Target: effective hole mass of W4SeS7 (P3m1) at 0.784 mₑ ± 0.005 mₑ. Variable: biaxial strain in the (0001) plane. Method GFN1-xTB, program tblite. Runs are available only at -1, -0.5, 0, +0.5 and +1 %.

Start at +1 %. Result: 0.714 mₑ. Result of the first run is below the target. That run already sat at the limit of the range, so the search can only move one way. 0 % gives 0.757 mₑ. A line through the last two results gives about -0.63 %. Nearest setting is -0.5 %, result 0.784 mₑ. This is within the tolerance around the target of 0.784 mₑ, so the search ends here after three runs.

All runs described above, in the order they were made:

```
strain (%)  hole mass (mₑ)
1                    0.714
0                    0.757
-0.5                 0.784
```